At which pressure does the minimum direct gap of CsInSO (Pmm2) come to 0.59 eV, within 0.01 eV? This was determined from PBE calculations performed in VASP. Runs are available at 0, 1.5, 3 and 4.5 GPa and at no other settings.

The search started at 0 GPa, where the value obtained was 0.49 eV. An extreme setting was used for the first run, and its value fell short of the target. The remaining candidates therefore all lay to one side of it. Moving to 3 GPa gave 0.66 eV. The last two results, joined by a straight line, point to about 1.8 GPa. A calculation at the nearest available setting, 1.5 GPa, gave 0.59 eV. The result is within the tolerance, and no further runs were needed. In total the search took three runs.